This entry determines, by calculations with r2SCAN+D3(BJ) in VASP 6.6.1, the biaxial strain in the (0001) plane that brings the mean nearest-neighbour distance of Na2LiSbO4 (P-6m2) to 2.0504 Å within 0.0009 Å. Runs can be performed only at -1, -0.5, 0, +0.5 and +1 %.

The search begins at +0.5 %, which gives 2.0543 Å. The value so far is too high. Since stretching a crystal usually moves its atoms apart, the next setting is -0.5 %, which gives 2.0450 Å. From the last two runs, a linear estimate puts the target at about +0.08 %. At 0 %, the nearest setting to this, the result is 2.0498 Å. That result lies within the tolerance, and the search is complete.

The following table gives every run, in the sequence in which it was performed.

```
strain (%)	mean nearest-neighbour distance (Å)
0.5	2.0543
-0.5	2.0450
0	2.0498
```